**Looking through crystals of space group P3m1 that contain nitrogen for the right band gap**

The task here is to pick out, from 10 crystals of space group P3m1 that contain nitrogen, one with a band gap of 0.26 eV to within 0.04 eV. The band gap is calculated one crystal after another, using PBE in GPAW 26.7.0. These runs start from structures that PBEsol had already relaxed. Known mean atomic mass for all candidates:

| candidate | mean atomic mass (u) |
|---|---|
| B3AsPN | 25 |
| Al7BN8 | 19 |
| NbMoN2 | 54 |
| ScGaIn2N4 | 50 |
| GaIn3N4 | 59 |
| AlB3P2N2 | 19 |
| AlIn3N4 | 53 |
| AlIn2P2N | 55 |
| MnSnBiN | 99 |
| ZnSiN2 | 30 |

The choice leans on earlier results for crystals of space group P3m1 that contain nitrogen, where a higher mean atomic mass has mostly meant a smaller band gap.

Candidate 1 is NbMoN2, with a band gap of 0.00 eV.

The result is below the target, so the next candidate should have a lower mean atomic mass. AlIn3N4 has 53 u and comes out at 0.27 eV.

This result fits, so this crystal is the answer and the search ends.